Screening films that contain nitrogen for a target ionisation energy

Using GPAW with HSE06@PBE, 10 films that contain nitrogen are screened one at a time for an ionisation energy of 6.345 eV, within 0.100 eV. All geometries come from an earlier relaxation with PBEsol.

Earlier calculations give the band gap for every candidate, as listed below.

| candidate | crystal structure | film | band gap (eV) |
|---|---|---|---|
| ZnSiN2(100) | Pna2_1 | 7.9 Å | 3.5 |
| Al5B2N7(110) | – | 11 Å, B at the surface | 2.6 |
| LiZnN(110) | half-Heusler | 8.6 Å | 1.7 |
| Al2InN3(10-10) | – | 8 Å, In at the surface | 1.6 |
| B10As2P3N5(11-20) | – | 7 Å, As at the surface | 1.1 |
| LiSiNO(100) | Pca2_1 | 7.8 Å | 5.0 |
| BC2N(110) | P222_1 | 5.1 Å | 2.5 |
| Y2AlGaN4(010) | Cm | 3.5 Å | 2.7 |
| Ca2NCl(11-20) | R-3m | 5.4 Å | 1.5 |
| Ga3AlN4(010) | Cm | 4.7 Å | 2.7 |

For films that contain nitrogen, earlier results link a larger band gap to a higher ionisation energy in most cases. The choice of candidates follows that trend. Al5B2N7(110) was calculated first and gives 7.350 eV. That is too high, so a crystal with a smaller band gap is next: LiZnN(110), with a band gap of 1.7 eV. It gives 4.746 eV. From the last two results, a linear estimate calls for a band gap of roughly 2.3 eV. Next is BC2N(110), with 2.5 eV, returning 6.313 eV. Since this crystal fits, the search stops after three runs.